For Tl6SiGeF14 (Cmmm) we ask which pressure gives a band gap of 3.344 eV within 0.009 eV. The answer comes from a series of PBEsol calculations carried out in VASP 6.6.1. The available settings are 0, 1.5, 3, 4.5 and 6 GPa, and no others can be used for a run.

We begin with 6 GPa, which gives 3.264 eV. With the first run at one end of the range giving too low a value, the search can only continue toward the other end. The next step is 4.5 GPa, which yields 3.304 eV. A straight line through the last two runs reaches the target at about 3.0 GPa. The nearest setting available is 3 GPa, and it gives 3.345 eV. Since this lies within the tolerance, we stop here.